This search concerns BiSbN2Cl2 (Cmmm). We want the pressure at which its density is 6.207 g/cm³, within 0.020 g/cm³. All runs use PET-OMat-S in UPET. You can run the calculation at 0, 1.5, 3 and 4.5 GPa, but at no other setting.

At 1.5 GPa, the first run gives 5.981 g/cm³. So far the result is too low. We use a known fact here: pressure raises the density. This points to 4.5 GPa, which gives 6.197 g/cm³. This is within the tolerance, so the search ends.